Which of 10 crystals that contain hafnium has a band gap of 2.01 eV, within 0.10 eV? Each candidate is calculated in turn. The calculations use PBE in CP2K. Relaxation of the structures was done first, with PBEsol. The mean atomic mass of every candidate is already known. It is listed below.

```
candidate           mean atomic mass (u)
Zr2HfN3 (I4/mmm)                   67.16
Hf2GeSnO8 (Imm2)                   56.36
HfRuP (P-62m)                     103.51
BaCaHfSnO6 (F-43m)                 57.06
Hf2Cu (I4/mmm)                    140.18
ZrHfSi2O8 (Pmm2)                   37.82
ZrHf2TiO8 (Cm)                     52.01
HfTi2Pb3O9 (Cm)                    69.32
HfTiSe4 (R-3m)                     90.37
Sr3Hf2TaO9 (P-3m1)                 62.99
```

Earlier results cover crystals that contain hafnium. In them, a smaller band gap usually accompanies a higher mean atomic mass. That trend guides which candidate comes next. The first candidate is Zr2HfN3. Its band gap comes out at 0.00 eV. That is too low. The next candidate has a lower mean atomic mass. It is ZrHfSi2O8, with a mean atomic mass of 37.82 u. It gives 2.90 eV. The last two results suggest, on a straight line, a mean atomic mass of about 46.82 u. The nearest candidate still open is ZrHf2TiO8 (52.01 u). Its result is 2.94 eV. The value for ZrHf2TiO8 lies further off than before. Other things besides the mean atomic mass matter. The search proceeds. Since the value is above the target, the next candidate has a higher mean atomic mass: Sr3Hf2TaO9 at 62.99 u, giving 0.00 eV. A straight line through the last two results puts the target at a mean atomic mass of about 55.48 u. Of the remaining candidates, Hf2GeSnO8 comes nearest, at 56.36 u. It gives 1.93 eV. The match is found. The search ends here, after five runs.